Among 12 crystals that contain gallium, a crystal is sought whose maximum zone-centre phonon frequency without LO shift is 355 cm⁻¹, to within 20 cm⁻¹. For this purpose the maximum zone-centre phonon frequency without LO shift is calculated candidate by candidate with PET-OMAD-S using UPET. The following table gives the mean atomic mass of the candidates, which is available before any calculation is made.

| candidate | structure | mean atomic mass (u) |
|---|---|---|
| ZrHfGa | Ima2 | 113.1 |
| Ga3InSb3N | R3m | 87.9 |
| ScGaInN3 | P3m1 | 45.3 |
| Ga2In3As5 | Cm | 85.9 |
| ScTaGa2Si2 | C2 | 70.3 |
| YGaN2 | P-4m2 | 46.7 |
| GaAs | NiAs type | 72.3 |
| Ga4Sb3As | Amm2 | 89.9 |
| Ga2SbAs3 | P3m1 | 81.0 |
| GaMoSi | P3_212 | 64.6 |
| AlGaIn6As8 | Pm | 86.6 |
| Ga2IrRu | Heusler | 108.2 |

In earlier results for crystals that contain gallium, the maximum zone-centre phonon frequency without LO shift mostly falls as the mean atomic mass rises, a higher mean atomic mass going with a lower maximum zone-centre phonon frequency without LO shift. This trend guides the selection.

1. The calculation is first performed for AlGaIn6As8, yielding a maximum zone-centre phonon frequency without LO shift of 327 cm⁻¹.
2. The value is too low. The next candidate is therefore Ga2SbAs3, whose mean atomic mass is lower, at 81.0 u, and for which 264 cm⁻¹ is obtained.
3. The calculation for Ga2SbAs3 leads away from the target, contrary to the rule of thumb. Other factors besides the mean atomic mass must be involved, and the search is resumed. A crystal with a lower mean atomic mass is needed because the last value is too low. The choice falls on ScTaGa2Si2 (mean atomic mass 70.3 u), which gives 352 cm⁻¹.

Since this value lies within the tolerance, the crystal is identified as the one that was sought, three runs having been made in all.